Identification of a crystal with a specified mean nearest-neighbour distance among crystals of two elements

From a set of 10 crystals of two elements, a crystal with a mean nearest-neighbour distance of 2.656 Å, within 0.040 Å, is to be found by successive vdW-DF-cx calculations with Quantum ESPRESSO.

The candidates are listed below together with their known mean atomic masses.

| candidate | mean atomic mass (u) |
|---|---|
| BAs (P6_3/mmc) | 42.9 |
| TiAl (P4/mmm) | 37.4 |
| YGa2 (P6/mmm) | 76.1 |
| VB2 (P6/mmm) | 24.2 |
| GeO (rock salt) | 44.3 |
| HfB2 (P6/mmm) | 66.7 |
| MoS2 (P6_3/mmc) | 53.4 |
| BN (P-6m2) | 12.4 |
| CdO (CsCl type) | 64.2 |
| HgPd3 (Cu3Au type) | 130.0 |

The choice of candidates is guided by earlier results for crystals of two elements, in which those with a higher mean atomic mass mostly show a larger mean nearest-neighbour distance.

The search begins with GeO, for which a mean nearest-neighbour distance of 2.356 Å is calculated. Since this result is too low, a crystal with a higher mean atomic mass is selected next: CdO, with 64.2 u, which gives 2.502 Å. A linear estimate from the last two results puts the target near a mean atomic mass of 85.2 u. The nearest remaining candidate, YGa2, with 76.1 u, yields 2.655 Å. The target of 2.656 Å is thus met by this crystal, and no further candidates were examined.